The task is to find the biaxial strain in the (001) plane at which NiAuSn8 (C222) has a strain normal to the plane of 1.18 %. A result within 0.10 % counts. We use LDA in VASP 6.6.1. The available settings are -2, -1, +1 and +2 %. No values in between can be computed here.

Run one, at +1 %, gives −0.64 %. Physics tells us that a crystal that is stretched in a plane usually gets thinner across it. The value is too low, so we step to −1 %. The result is 0.58 %. A linear estimate from the last two runs puts the target near −2.0 %. We take the closest setting we have, −2 %. The result is 1.19 %. The result lies within the tolerance. The search is over after three runs.

Below, each run appears once, in the order in which it was made.

| strain (%) | normal strain (%) |
|---|---|
| 1 | −0.64 |
| −1 | 0.58 |
| −2 | 1.19 |